The task is to find the share of P replaced by S at which Mg2Si2AsP3 (C2) has a lattice parameter a of 11.9996 Å, allowing a deviation of 0.0060 Å. To do so, we perform calculations with MACE-MPA-0 in MACE 0.3.16. In the present case, a calculation can be run at 0, 4.17, 6.67 and 16.67 % only.

Our starting point is 0 %, which gives 11.8795 Å. With the first run at an end of the range and its result too low, the remaining candidates lie on one side. 4.17 % is run next and gives 11.8966 Å. We are still short of the target, although the direction is right. We therefore proceed to 6.67 % and find 11.9051 Å. The last step went in the right direction but not far enough, so we go further, to 16.67 %. This gives 11.9961 Å. The value agrees with the target of 11.9996 Å within the tolerance, which concludes the search after four runs.